Finding the biaxial strain in the (100) plane that gives Pb3TeSe2 (C2/c) a target density

The target is a density of 7.847 g/cm³ for Pb3TeSe2 (C2/c), within 0.009 g/cm³. We calculate with MACE-MPA-0 in MACE to locate the biaxial strain in the (100) plane that gives it. Runs are available at -2.4, -1.6, -0.8 and 0 % and at no other setting.

The first run, at −1.6 %, gives 7.963 g/cm³. It is known that stretching a crystal usually lowers its density. As the present result is too high, the search continues with −0.8 % and finds 7.902 g/cm³. From the last two runs, a linear estimate puts the target at about −0.08 %. The run at 0 %, the nearest available setting, returns 7.844 g/cm³. That meets the target of 7.847 g/cm³ within the tolerance, and the search stops after three runs.